The search covers 9 crystals of four elements. Maximum zone-centre phonon frequency without LO shift is calculated successively with r2SCAN in the unnamed code until a value within 20.0 cm⁻¹ of 321.2 cm⁻¹ is found. Table: volume per atom per candidate, from earlier calculations.

| candidate | structure | volume per atom (Å³) |
|---|---|---|
| Mg2ZnHgSe4 | P4mm | 22.41 |
| HfVMoC2 | R3m | 12.04 |
| Ga4BiSbAs2 | Pmm2 | 26.42 |
| Y2ScAlO6 | P-6m2 | 12.66 |
| LuYAl2O6 | I-42m | 9.92 |
| Al3Ga3SbAs5 | P3m1 | 23.78 |
| Hf2SiSnO8 | I-4m2 | 11.94 |
| TiNb2CN2 | P-6m2 | 10.72 |
| AgIrWMo | Pmm2 | 15.33 |

Trend used for selection, valid for crystals of four elements: a larger volume per atom usually goes with a lower maximum zone-centre phonon frequency without LO shift, according to earlier results. For Y2ScAlO6, the first candidate, the calculation gives 847.7 cm⁻¹. This is too high, so a crystal with a larger volume per atom is next: Al3Ga3SbAs5, with 23.78 Å³. It gives 380.1 cm⁻¹. A straight line through the last two results puts the target at a volume per atom of about 25.18 Å³. Of the candidates left, Ga4BiSbAs2 comes nearest, at 26.42 Å³, and it gives 239.6 cm⁻¹. Status: no match. Expected volume per atom range, from the results so far and the search rule: 23.78 Å³ to 26.42 Å³. Untried candidates in that range: none. Closest result: Al3Ga3SbAs5, with 380.1 cm⁻¹.